For In2Se3 (P-3m1), we look for the strain along [11-20] under uniaxial stress at which the volume per atom equals 26.318 Å³ within a tolerance of 0.020 Å³. The answer is found by running HSE06+D3 calculations in VASP 6.6.1 at several settings. Calculations in this data set can be run only at -1.6, -0.8, 0, +0.8 and +1.6 %, and no intermediate settings are available.

A first calculation at -0.8 % returns 26.003 Å³.

The result up to here was too low. Given that stretching a crystal usually gives it more volume, the appropriate next setting was +0.8 %, and it gave 26.224 Å³.

According to a linear estimate based on the last two runs, the target is reached at about +1.48 %. The nearest available setting is +1.6 %, where the result is 26.312 Å³.

As this lies within the tolerance of the target, the search ended at this point.

For reference, the following table gives each of these runs in the sequence in which they were performed.

| strain (%) | volume per atom (Å³) |
|---|---|
| -0.8 | 26.003 |
| 0.8 | 26.224 |
| 1.6 | 26.312 |